# Biaxial strain in the (0001) plane as a route to a target minimum direct gap in CdZnS2 (P3m1)

This search looks for the biaxial strain in the (0001) plane at which the minimum direct gap of CdZnS2 (P3m1) equals 2.796 eV, to within 0.007 eV. All runs are done with mBJ in VASP. The crystal structures were relaxed beforehand with PBE. Only -2.4, -1.2, 0, +1.2 and +2.4 % are possible as settings for the runs.

At 0 %, the first value is 2.906 eV. The result is too high, but a single run does not show the direction. The next run, at +1.2 %, gives 2.936 eV. That step moved away from the target. So the next run goes the other way, to -1.2 %. It gives 2.860 eV. Drawing a straight line through the last two results puts the target near -3.2 %. The next run is at -2.4 %, the nearest setting available, and gives 2.799 eV. This result is close enough to the target, so no further run is needed.